This section searches 15 crystals of space group P-3m1 for a maximum lasting d-shell moment of 0.05 μB, with a tolerance of 0.01 μB. The maximum lasting d-shell moment is calculated for each candidate in turn, with PBEsol+DMFT in w2dynamics 1.1.5 on the bands of Quantum ESPRESSO 7.5. All structures used here had previously been relaxed with r2SCAN. The calculations assume a paramagnet at 600 K.

For each candidate, the maximum instantaneous d-shell moment is already known from earlier calculations:

| candidate | max. instantaneous moment of a d shell (μB) |
|---|---|
| Al3Ni2 | 0.9 |
| Zr2NbN3 | 1.6 |
| In3Ni2 | 1.0 |
| HfNb2C3 | 1.7 |
| Al3CoNi2 | 1.3 |
| Ba3CaRu2S9 | 1.5 |
| BaSr2V3O9 | 1.6 |
| Nb2VC3 | 1.8 |
| TaNbN2 | 1.6 |
| HfMo2C3 | 1.7 |
| Ta2VC3 | 1.8 |
| TiAl3Ni2 | 1.7 |
| Ti3SbO2 | 1.6 |
| Al3NiCu2 | 0.9 |
| AlGaRh2 | 1.2 |

For crystals of space group P-3m1, earlier results suggest that the maximum lasting d-shell moment is mostly larger where the maximum instantaneous d-shell moment is larger. The choice of candidates follows this trend.

For the first candidate, TiAl3Ni2, the result is 0.15 μB.

The result is above the target. The next candidate, Ba3CaRu2S9, has a smaller maximum instantaneous d-shell moment of 1.5 μB and gives 0.20 μB.

With Ba3CaRu2S9, the value moved the wrong way despite the rule of thumb, showing that the maximum instantaneous d-shell moment alone does not decide the outcome. The search continues from here. Since the value is too high, the search turns to a smaller maximum instantaneous d-shell moment, choosing AlGaRh2 (1.2 μB). It gives 0.05 μB.

That matches the target of 0.05 μB, and the search stops with this crystal.